Calculations with PBE, carried out in GPAW 26.7.0, are used to find the biaxial strain in the (001) plane at which ZnP2O6 (Cc) has a band gap of 4.866 eV, to within 0.010 eV. Before these calculations, the structures were relaxed with PBEsol. At settings other than -1, 0, +1 and +2 %, no runs could be done.

Starting at 0 %, one obtains 4.935 eV.

Being too high, the result calls for a change of setting whose direction is not yet known. The run at +1 % gives 4.893 eV.

A straight line through the last two runs reaches the target at about +1.6 %. The nearest available setting is +2 %, which gives 4.840 eV.

The settings +1 % and +2 % are adjacent, and the target of 4.866 eV lies between their results, but neither result falls within the tolerance. The closer of the two is +2 %, with 4.840 eV. Linear interpolation between them reaches the target at about +1.5 %.